Screening crystals of space group R3 for a chosen value of formation energy

The task is to find which of 10 crystals of space group R3 has a formation energy of -2.48 eV/atom, within 0.09 eV/atom. The formation energy is calculated for one candidate at a time, with PBEsol in Quantum ESPRESSO 7.5.

The following list gives the known mean atomic mass for all candidates.

```
candidate,mean atomic mass (u)
CsHgAs3O6,59.48
MgTiCdSnO6,39.93
SrTiFe2O6,34.32
Li7TaO6,23.25
Nb2PbO6,54.33
ZrCdAu6S6,112.70
AlGa5Sb6,92.18
ScTiBi2O6,60.68
Mg2TiSnO6,31.12
VZn2BO6,28.85
```

Within crystals of space group R3, those with a higher mean atomic mass have in earlier results mostly shown a higher formation energy, so the mean atomic mass serves as a guide when choosing among the candidates.

ZrCdAu6S6 is calculated first, and its formation energy is -0.29 eV/atom.

The result is too high, so we pick MgTiCdSnO6, which has a lower mean atomic mass of 39.93 u. Its calculation gives -2.22 eV/atom.

On a straight line through the last two points, the target corresponds to a mean atomic mass of about 30.13 u. We therefore take Mg2TiSnO6, whose mean atomic mass of 31.12 u is the closest left, and obtain -2.57 eV/atom.

The search is thus finished after three runs, since this crystal is the one we set out to find.